Finding the biaxial strain in the (001) plane that gives HfN (zinc blende) the wanted density

I ran PET-MAD-S 1.6 in UPET 0.3.1 to find the biaxial strain in the (001) plane at which HfN (zinc blende) reaches a density of 11.150 g/cm³. The tolerance was 0.020 g/cm³. Any run would have to use one of -2.4, -1.2, 0, +1.2 and +2.4 %.

At 0 %, the first result is 10.907 g/cm³.

The current value is too low. The relevant fact here is that stretching a crystal usually lowers its density. Following it, the next setting is −1.2 %. That run gives 11.018 g/cm³.

From the last two runs, a linear estimate gives about −2.6 %. The closest available choice is −2.4 %. The result there is 11.137 g/cm³.

That result meets the target within the tolerance. No further runs are needed.